# Locating the biaxial strain in the (001) plane that gives SnCl4 (P2/c) a chosen minimum direct gap

For SnCl4 (P2/c), the question is which biaxial strain in the (001) plane gives a minimum direct gap of 3.611 eV, to within 0.006 eV. It is answered with HSE06 calculations in VASP. Before the calculations, the structures were relaxed using PBE+D3(BJ). Only the following settings can be calculated: -4.5, -3, -1.5 and 0 %.

The search starts at −1.5 %, which gives 3.599 eV. Too low, but a single run cannot show which way to go. A second run at −4.5 % gives 3.492 eV.

The last step increased the distance from the target. A run at 0 %, on the other side, gives 3.615 eV. This is within the tolerance, so the search ends.